Goal: a mean nearest-neighbour distance of 2.632 Å, within 0.020 Å. Candidates: 13 crystals that contain phosphorus. Method: PET-OMAD-S in UPET, one candidate per run. For every candidate, the mean atomic mass is already available:

| candidate | mean atomic mass (u) |
|---|---|
| Al6As2PN3 (P31m) | 32.1 |
| AlIn4SbP4 (I-4) | 73.2 |
| ZnSiAsP (P3m1) | 49.8 |
| GaIn2P3 (I-4m2) | 65.4 |
| In6BAs2P5 (I4mm) | 71.7 |
| CdPbSbP (R3m) | 118.1 |
| Al5InP3N3 (P3m1) | 32.1 |
| Ca2AsP5 (Cm) | 38.7 |
| Al4P3N (Pm-3m) | 26.9 |
| Ga5SbAsP3 (R3m) | 63.8 |
| YScAl2P4 (R-3m) | 39.0 |
| Ga4InAs2P3 (Cm) | 63.6 |
| NaLiAsPN4 (I-4) | 24.0 |

Among crystals that contain phosphorus, earlier results link mean atomic mass and mean nearest-neighbour distance. A higher mean atomic mass mostly means a larger mean nearest-neighbour distance. We pick candidates on that basis. Al4P3N is calculated first. Its mean nearest-neighbour distance is 2.424 Å. The value is too low. A higher mean atomic mass should help, so we try ZnSiAsP (49.8 u). It gives 2.283 Å. The rule of thumb did not hold for ZnSiAsP. Its result moved away from the target. The mean atomic mass is not all that counts. The search goes on. As the value is below the target, AlIn4SbP4 is chosen next for its higher mean atomic mass of 73.2 u. It yields 2.489 Å. This is too low, so we need a higher mean atomic mass. CdPbSbP has 118.1 u. Its result is 2.641 Å. This crystal matches the target. The search ends.